At which strain along [0001] under uniaxial stress does the volume per atom of Li4NiHg2Sn (R3m) reach 15.91 Å³, within 0.01 Å³? I ran PBEsol calculations in SIESTA to find out. Calculations were possible at -0.8, 0, +0.8 and +1.6 %, and at no other settings.

The first calculation, at 0 %, gives 15.84 Å³. The value so far is too low. Since stretching a crystal usually gives it more volume, the next run goes to +1.6 %, which gives 15.99 Å³. The last two runs, joined by a straight line, hit the target at roughly +0.75 %. +0.8 % is the nearest setting I can use, and it gives 15.92 Å³. That is within the tolerance, so the search stops here.